What share of Ge replaced by Al brings the lattice parameter c of Ge7C (Cm) to 6.872 Å? We accept anything within 0.030 Å and find it with PBEsol calculations in GPAW. The list of possible settings is short: 0, 3.57, 7.14 and 14.29 %. Nothing outside that list can be run.

A first run at 14.29 % gives 6.922 Å.

Starting at the edge of the available settings gave a value above what we want. Nothing lies past that edge, so the search can only continue inward, with 3.57 %. That run gives 6.720 Å.

The target lies between the results at 3.57 % and 14.29 %, so we try 7.14 %, which sits between them. It gives 6.790 Å.

The settings 7.14 % and 14.29 % are next to each other, and the target of 6.872 Å falls between their results. Neither is close enough. The better of the two is 14.29 %, giving 6.922 Å. If we join the two results with a straight line, it reaches the target at about 11.6 %.